To find a crystal among 14 crystals that contain selenium whose band gap equals 0.64 eV within 0.03 eV, we calculated the band gap candidate by candidate using LDA in PySCF 2.15.1. Structural relaxation had been carried out separately with PBE before the properties were computed. The known values of the mean atomic mass for the candidates are collected in the following table.

| candidate | structure | mean atomic mass (u) |
|---|---|---|
| Sn2SeS | Pmn2_1 | 87.1 |
| SnSeS | Imma | 76.6 |
| Hg2TeSe | P3m1 | 151.9 |
| Hg4GeSnSe8 | C2 | 116.1 |
| GaSb3Te5Se | Pm | 115.2 |
| Cd2TeSe | P3m1 | 107.8 |
| Cd3HgTe2Se2 | P3m1 | 118.9 |
| Pb3Te2Se | P-3m1 | 159.3 |
| AlAgSe2 | I-42d | 73.2 |
| Hg5PbTe5Se | P3m1 | 160.6 |
| HgPb2Se3 | P-3m1 | 142.0 |
| SnSe2 | Fd-3m | 92.2 |
| ZnCdSeS | P3m1 | 72.2 |
| GeSe2 | Fdd2 | 76.9 |

Among crystals that contain selenium, earlier results indicate that a higher mean atomic mass is mostly accompanied by a smaller band gap. This relation was used to select the next candidate.

The search started with HgPb2Se3, whose band gap comes out as 0.00 eV. The value falls short of the target, and we therefore selected Sn2SeS, whose mean atomic mass of 87.1 u is lower. Its calculation gives 0.63 eV. The crystal thus meets the target of 0.64 eV within the tolerance and is the one the search was aimed at.